This section determines the biaxial strain in the (001) plane for which Cu3Sn (Pmmn) attains a density of 8.81 g/cm³, to within 0.01 g/cm³, using PBE calculations in GPAW. Runs can be carried out only at -1.6, -0.8, 0, +0.8 and +1.6 %, so the answer has to be found among these settings.

The search begins at 0 %, where the result is 8.77 g/cm³. So far the value is too low. Since stretching a crystal usually lowers its density, the next setting should lie on the side that corrects this, and −0.8 % was chosen. It gave 8.81 g/cm³. This result lies close enough to the target, so no further runs are needed.